A screen of crystals of space group P3_121 for a chosen band gap

The aim was to identify which of 10 crystals of space group P3_121 had a band gap of 4.79 eV within 0.30 eV. Candidates were calculated one after the other with r2SCAN in VASP. Structural relaxation had been performed beforehand with PBEsol. Each candidate is listed below together with its known mean atomic mass.

| candidate | mean atomic mass (u) |
|---|---|
| InAsO4 | 42 |
| BPO4 | 18 |
| BeF2 | 16 |
| HgS | 116 |
| Al2O3 | 20 |
| GaPO4 | 27 |
| HgSe | 140 |
| HfO2 | 70 |
| InPO4 | 35 |
| AlPO4 | 20 |

The selection relied on a trend observed earlier for crystals of space group P3_121: where the mean atomic mass was higher, the band gap was mostly smaller. We began with BeF2, which gave 9.26 eV. This result was too high, so a crystal with a higher mean atomic mass was taken next: HfO2, with 70 u, gave 4.97 eV. This crystal was accordingly the one sought, and no further candidates were examined after two runs.